**Finding a target effective hole mass among crystals that contain zinc**

Search among 14 crystals that contain zinc for an effective hole mass of 2.14 mₑ, tolerance 0.08 mₑ. Each candidate run separately with PBE in VASP 6.6.1. Each candidate already has a calculated minimum direct gap. The values are below.

| candidate | structure | minimum direct gap (eV) |
|---|---|---|
| Zn3CdTe3S | Pm | 0.7 |
| ScZnAlC2 | P-4m2 | 0.6 |
| ZnTl2SnS4 | C2/m | 1.0 |
| Zn3Cd5Se8 | Cm | 0.6 |
| Sc2ZnO4 | R3m | 2.9 |
| ZnS | wurtzite | 2.1 |
| Mg3ZnTe3Se | R3m | 1.7 |
| ZnPb2O3 | Immm | 0.9 |
| Zn7Te5Se2 | R3m | 0.5 |
| MgZn3Te4 | Cm | 1.2 |
| Zn2As3I | C2/c | 1.2 |
| MgHfZn3O6 | R3m | 1.7 |
| ZnIn2Te4 | I-4 | 0.8 |
| RbZn2BBr2O3 | R32 | 3.8 |

We pick using a trend seen before in crystals that contain zinc. Those with a larger minimum direct gap mostly have a larger effective hole mass. The trend is not assumed beyond crystals that contain zinc.

ZnTl2SnS4 first. Result: 0.49 mₑ. Under target, so larger minimum direct gap next. Candidate ZnS, minimum direct gap 2.1 eV. Result: 0.45 mₑ. Wrong direction with ZnS, despite its minimum direct gap. Keep searching. Under target, so larger minimum direct gap next. Candidate RbZn2BBr2O3, minimum direct gap 3.8 eV. Result: 2.14 mₑ. So this crystal meets the target of 2.14 mₑ. Search finished after three runs.